This section determines the biaxial strain in the (0001) plane at which ZrTa5C6 (P-3m1) has a volume per atom of 11.078 Å³, within 0.020 Å³, using PET-OMat-S in UPET. At present, runs can be set up at -3, -2, -1 and 0 % only.

With the first setting, 0 %, the value is 11.485 Å³. It is known that stretching a crystal usually gives it more volume. As the current value is too high, the next setting is -2 %, and it gives 11.209 Å³. According to a straight line through the last two runs, about -2.9 % should meet the target. The run at -3 %, the closest setting, gives 11.069 Å³. That is close enough to 11.078 Å³, so the search stops after three runs.

The table below gives every run in the order of execution.

| strain (%) | volume per atom (Å³) |
|---|---|
| 0 | 11.485 |
| -2 | 11.209 |
| -3 | 11.069 |